We search 14 films that contain copper for one with a surface energy of 1.43 J/m², within 0.02 J/m², and calculate the surface energy with EAM in LAMMPS 22 Jul 2025 for one candidate at a time.

The following table collects the mean nearest-neighbour distance of the candidates from earlier calculations.

| candidate | crystal structure | film | mean nearest-neighbour distance (Å) |
|---|---|---|---|
| AlCu(110) | P4/mmm | 11.8 Å | 2.5781 |
| AlCu5(100) | C2/m | 19.0 Å | 2.5469 |
| Ni2Cu7(10-10) | P-31m | 11.2 Å | 2.5109 |
| Cu9Au2Pt(0001) | P-3m1 | 6.4 Å | 2.5843 |
| NiCu(100) | C2/m | 6.2 Å | 2.4780 |
| NiCu5(010) | Cmmm | 5.3 Å | 2.5247 |
| NiCu2(100) | Immm | 6.2 Å | 2.4924 |
| Cu6Ag(001) | C2/m | 5.7 Å | 2.5452 |
| CoCu(100) | C2/m | 4.1 Å | 2.4842 |
| Cu3Au(11-20) | R-3m | 5.4 Å | 2.5038 |
| CuAg(001) | C2/m | 17.2 Å | 2.6265 |
| Al2CuAg(100) | Imm2 | 4.4 Å | 2.6564 |
| TiAl2Cu(100) | Imm2 | 4.1 Å | 2.6898 |
| Cu3Pd2(10-11) | R-3m | 7.0 Å | 2.5357 |

Among films that contain copper, a larger mean nearest-neighbour distance mostly goes with a lower surface energy, according to earlier results. The search uses this to pick candidates.

We start with Al2CuAg(100), which gives 1.35 J/m².

Too low. We therefore turn to CuAg(001), whose mean nearest-neighbour distance is smaller at 2.6265 Å, and obtain 1.20 J/m².

For CuAg(001), the value moves the wrong way despite its mean nearest-neighbour distance. So mean nearest-neighbour distance is not the only factor, and the search continues. To bring the value up, we take AlCu(110), a crystal with a smaller mean nearest-neighbour distance of 2.5781 Å. The result is 1.43 J/m².

The search ends with AlCu(110), which gives 1.43 J/m² and meets the target.